The task is to find which of 13 crystals that contain magnesium has a minimum direct gap of 2.56 eV, within 0.20 eV. We shall calculate the minimum direct gap with SCAN in VASP, taking one candidate after another. The crystal structures used here had already been relaxed with PBEsol, which is a different method.

Before we start, here is the mean atomic mass of each candidate, which is known in advance.

```
candidate             mean atomic mass (u)
MgAl2O4 (Cmcm)                       20.32
Mg2SiSnAs4 (I-4)                     61.89
Mg3Zn5Se4S4 (Pm)                     52.75
MgTaNbO6 (P4_2nm)                    43.79
Mg4Zn3O7 (R-3m)                      28.95
Na2MgGeO4 (Pmm2)                     25.86
MgHgO2 (P-4m2)                       64.22
MgZnO2 (P-4m2)                       30.42
BaMg2P2 (P-3m1)                      49.58
MgCdC2O6 (R-3)                       25.67
MgCdCu4Sn2S8 (P-42m)                 55.30
MgZn7O8 (Pm)                         38.12
Mg2ZnO3 (P-3m1)                      27.00
```

Among crystals that contain magnesium, a higher mean atomic mass has mostly gone with a smaller minimum direct gap in earlier results, and this helps us decide what to try next.

The first candidate is MgZn7O8. Its minimum direct gap comes out as 1.41 eV.

We are below the target, so we go to Mg4Zn3O7, whose mean atomic mass is lower at 28.95 u. This gives 3.47 eV.

Using a linear estimate from the last two results, the target should lie at a mean atomic mass of about 33.00 u. The nearest candidate left is MgZnO2, at 30.42 u, which gives 2.43 eV.

That is close enough to the target of 2.56 eV, so the search ends with this crystal.